**Finding a crystal with a wanted change in volume per atom among copper-doped crystals that contain magnesium**

Among 12 copper-doped crystals that contain magnesium, we want one with a change in volume per atom of -1.99 %, accepting a deviation of up to 0.05 %. The candidates are run one by one with r2SCAN in the unnamed plane-wave code. Earlier calculations already give the distance to the site's neighbours for every candidate. These values are collected here.

| candidate | crystal structure | defect | mean distance to neighbours (Å) |
|---|---|---|---|
| MgTa2O6 | P4_2/mnm | Cu-doped, cell of 36 atoms | 2.103 |
| MgTiNi2Sb2 | I-42d | Cu-doped, cell of 24 atoms | 2.627 |
| Mg2ZnSe2S | Cmc2_1 | Cu-doped, cell of 48 atoms | 2.370 |
| LiMg7 | P-6m2 | Cu-doped, +0.5% biaxial strain in the (0001) plane, cell of 24 atoms | 3.063 |
| MgPbO3 | R3c | Cu-doped, cell of 40 atoms | 2.089 |
| MgZn4O5 | I4/mmm | Cu-doped, cell of 50 atoms | 2.132 |
| MgGeAs2 | I-42d | Cu-doped, cell of 40 atoms | 2.358 |
| Mg4Ag3Au | Im-3m | Cu-doped, cell of 32 atoms | 2.763 |
| MgRh2O4 | spinel | Cu-doped, cell of 56 atoms | 2.031 |
| MgZnO2 | P3m1 | Cu-doped, cell of 36 atoms | 1.981 |
| MgZn5Te3S3 | Pm | Cu-doped, cell of 24 atoms | 2.478 |
| MgZn5S6 | Cm | Cu-doped, cell of 36 atoms | 2.300 |

For copper-doped crystals that contain magnesium, previous results suggest that the distance to the site's neighbours and the change in volume per atom tend to move in opposite directions: a larger distance to the site's neighbours mostly means a smaller change in volume per atom. The search makes use of this.

We started with Cu-doped MgTa2O6, which gives 0.01 %. That is too high, so the next candidate should have a larger distance to the site's neighbours. We chose Cu-doped LiMg7, whose distance to the site's neighbours is 3.063 Å, and it gives -2.00 %. With this value inside the tolerance, the search is complete and this crystal is the answer.